Searching among crystals with the rock-salt structure that contain carbon for a wanted elastic constant C44

Among 8 crystals with the rock-salt structure that contain carbon, one with an elastic constant C44 of 189.2 GPa is wanted. Results within 2.0 GPa count as a match. The elastic constant C44 comes from r2SCAN calculations in VASP 6.6.1, done for one candidate after another.

Earlier calculations give the formation energy for every candidate. We collect them in the following table.

```
candidate  formation energy (eV/atom)
TaC                            −0.724
VC                             −0.593
GeC                             1.238
ZrC                            −1.073
SnC                             1.222
InC                             1.341
HfC                            −1.180
MoC                             0.098
```

The choice of candidate follows earlier results. For crystals with the rock-salt structure that contain carbon, the elastic constant C44 mostly falls as the formation energy rises.

The first crystal to be calculated is InC. It gives 59.1 GPa. The last result is below the target. So I looked for a lower formation energy. HfC has a formation energy of −1.180 eV/atom and gives 190.6 GPa. This crystal meets the target. No further candidates need to be checked.